We look for the pressure at which Cu2O (Pn-3m) has a mean nearest-neighbour distance of 1.792 Å, within 0.004 Å, using rigid-ion Morse calculations in LAMMPS. Calculations are available only at the following settings: 0, 5, 10, 15 and 20 GPa.

We start at 0 GPa and obtain 1.849 Å. The value so far is too high. Since pressure usually brings the atoms closer together, the next run moves to 10 GPa, which gives 1.806 Å. From the last two runs, a linear estimate gives about 13.3 GPa. The closest available setting, 15 GPa, yields 1.791 Å. Here the result meets the tolerance, and the search ends.

The runs described above are gathered here, with the earliest first.

<table>
<tr><th>pressure (GPa)</th><th>mean nearest-neighbour distance (Å)</th></tr>
<tr><td>0</td><td>1.849</td></tr>
<tr><td>10</td><td>1.806</td></tr>
<tr><td>15</td><td>1.791</td></tr>
</table>